# Choosing the pressure to tune the lattice parameter c of Y2C (R-3m)

We searched for the pressure that brings the lattice parameter c of Y2C (R-3m) to 17.8282 Å within 0.0300 Å, using PBE in SIESTA. No setting other than 0, 1.5, 3, 4.5 and 6 GPa can be run.

First result: 18.1712 Å, at 1.5 GPa. Because pressure usually shortens the lattice parameters, a result that is too high points to 4.5 GPa. That run gives 17.8283 Å. That is within tolerance, so no further run is needed. The search took two runs.